At which strain along a shortest lattice vector under uniaxial stress does the minimum direct gap of TiPt2Se4S2 (single layer) reach 0.77 eV, within 0.01 eV? Calculations with PBE in GPAW are used to answer this. The crystal structures had been relaxed beforehand with r2SCAN. Calculations are available at -2, -1, 0, +1 and +2 % and at no other settings.

We begin at 0 %, where the calculation yields 0.69 eV. The value falls short of the target, but one run alone does not reveal which way the setting should change. A second run at -1 % gives 0.62 eV. According to a straight line through the two most recent results, the target lies at about +1.1 %. Since the nearest setting available is +1 %, the next run is made there and gives 0.77 eV. This lies within the tolerance of the target, and the search ends after three runs.